### Finding the strain along [100] under uniaxial stress that gives YScAl2N4 (Pmm2) a chosen mean nearest-neighbour distance

At what strain along [100] under uniaxial stress does the mean nearest-neighbour distance of YScAl2N4 (Pmm2) come to 2.0368 Å, within 0.0020 Å? Calculations with LDA in Quantum ESPRESSO 7.5 answer this. The available settings are limited to -4.5, -3, -1.5 and 0 %.

Our first try is at 0 %, which gives 2.0836 Å. Our current value is too high, and stretching a crystal usually moves its atoms apart. The search therefore moves to -3 %, which gives 2.0526 Å. Drawing a straight line through the last two results, we expect the target near -4.5 %. We take the closest available setting, -4.5 %, and get 2.0378 Å. This lies within the tolerance around the target of 2.0368 Å, and the search stops after three runs.

The following table gathers every run described so far, listed in the order they were made.

```
strain (%),mean nearest-neighbour distance (Å)
0,2.0836
-3,2.0526
-4.5,2.0378
```